### Which of the crystals that contain palladium reaches the wanted longitudinal speed of sound?

We search 11 crystals that contain palladium for one with a longitudinal speed of sound of 3.386 km/s, within 0.040 km/s, and calculate each candidate in turn with EAM in LAMMPS.

The table below lists the mean nearest-neighbour distance of each candidate from earlier calculations.

\begin{tabular}{lr}
\hline
candidate & mean nearest-neighbour distance (Å) \\
\hline
Co2Cu4PdPt (P4mm) & 2.547 \\
Co3Pd2 (P-3m1) & 2.546 \\
Co3Ni4Pd (P2/m) & 2.496 \\
Co2Ni2CuPd3 (Pmm2) & 2.561 \\
Au7Pd (Fm-3m) & 2.868 \\
Pd3Pt5 (I4/mmm) & 2.753 \\
NiPd3 (C2/c) & 2.664 \\
AgPd3 (Cu3Au type) & 2.779 \\
Ni3Pd (Imm2) & 2.545 \\
Fe3CoNiPd (Cm) & 2.535 \\
Ni2PdPt (R3m) & 2.543 \\
\hline
\end{tabular}

For crystals that contain palladium, earlier results link a larger mean nearest-neighbour distance to a lower longitudinal speed of sound in most cases, and we pick candidates accordingly.

For Co3Pd2, the first candidate, we get 5.118 km/s. The result is too high. Next comes AgPd3, whose mean nearest-neighbour distance is larger at 2.779 Å, and it yields 4.427 km/s. This is too high, so we move to a crystal with a larger mean nearest-neighbour distance: Au7Pd, with 2.868 Å. It gives 3.382 km/s. That makes this crystal the one we want, and we stop here.